The target is a minimum direct gap of 3.63 eV for AlGaB2N4 (R3m), with an accepted deviation of 0.01 eV. The required pressure is found from a series of PBEsol calculations in Quantum ESPRESSO 7.5. Only the settings 0, 3, 6 and 9 GPa are available for runs.

Starting at 3 GPa, the first result is 3.58 eV.

This value is below the target. Since the direction of the required change cannot be inferred from a single run, a second run is made at 0 GPa, which gives 3.53 eV.

A linear estimate places the target at about 6.0 GPa. Since 6 GPa is the nearest setting available, the next run is made there, with a result of 3.63 eV.

With this result inside the tolerance, the search is complete after three runs.